# Crystals of two elements screened for a given band gap

We searched 9 crystals of two elements for one with a band gap of 4.2 eV, within 0.1 eV, calculating the band gap of each candidate in turn with HSE03 in VASP 6.6.1. The calculations started from crystal structures that had been relaxed with rev-vdW-DF2.

The following table lists the mean atomic mass, already known for each candidate.

| candidate | mean atomic mass (u) |
|---|---|
| GeSe (wurtzite) | 75.8 |
| HfSe2 (CdI2 type) | 112.1 |
| BN (P-6m2) | 12.4 |
| MnCl2 (R-3m) | 41.9 |
| MoS2 (P6_3/mmc) | 53.4 |
| SnSe2 (CdI2 type) | 92.2 |
| NiBr2 (CdI2 type) | 72.8 |
| BN (rock salt) | 12.4 |
| GeSe (Pnma) | 75.8 |

Earlier results for crystals of two elements showed that those with a higher mean atomic mass mostly had a smaller band gap, and this guided the choice of candidates.

The search began with MoS2. Its band gap was calculated as 1.3 eV. Because the last result was too low, BN (P-6m2), with a lower mean atomic mass of 12.4 u, was calculated next and gave 5.4 eV. Since the value was too high, the next candidate had a higher mean atomic mass. This was MnCl2, with a mean atomic mass of 41.9 u, and it gave 4.2 eV. That result matched 4.2 eV within the tolerance, so the search stopped after three runs.